The question was which of 12 crystals of space group R3m has a minimum direct gap of 0.61 eV, within 0.10 eV. The minimum direct gap had to be calculated with LDA in PySCF 2.15.1 for one candidate at a time. The calculations used crystal structures that had previously been relaxed with rev-vdW-DF2. For all candidates the mean atomic mass was already available, as follows:

| candidate | mean atomic mass (u) |
|---|---|
| B2SeC | 28 |
| Ge2TeS | 76 |
| SnBiSbTe4 | 137 |
| GeS | 52 |
| BN | 12 |
| GeBiSbSe4 | 103 |
| GeSb2Te3S | 104 |
| GeBi2Se4 | 115 |
| GeBi2Te4 | 143 |
| Ge3SnSe3S | 76 |
| GeSb2S4 | 63 |
| Bi2Te2Se | 150 |

To choose the next candidate, I relied on earlier results for crystals of space group R3m: those with a higher mean atomic mass mostly show a smaller minimum direct gap. For SnBiSbTe4, the first candidate, the result was 0.20 eV. Since this falls short of the target, I turned to a crystal with a lower mean atomic mass, namely GeBi2Se4 (115 u), and obtained 0.38 eV. This value is too low. A lower mean atomic mass was called for, so I chose GeSb2Te3S, at 104 u, which gave 0.33 eV. This went against the rule of thumb: with GeSb2Te3S, the value moved further from the target. Evidently the mean atomic mass is not the only factor, and I continued. To bring the value up, the next crystal needed a lower mean atomic mass. I took GeBiSbSe4, with 103 u, and the result was 0.43 eV. As the value was too low, I moved to Ge2TeS, whose mean atomic mass of 76 u is lower. It gave 0.58 eV. This is the crystal I was looking for, so the search ends here.